Calculations with PBEsol in VASP were used to find the biaxial strain in the (0001) plane that brings the density of Nb2CN (P3m1) to 6.552 g/cm³ within 0.007 g/cm³. The computed settings are restricted to -1.5, 0, +1.5 and +3 %.

Starting at 0 %, the calculation gives 6.590 g/cm³.

Because stretching a crystal usually lowers its density and the present value is too high, setting +1.5 % was taken next. It gave 6.553 g/cm³. This meets the target within the tolerance, so the search terminates.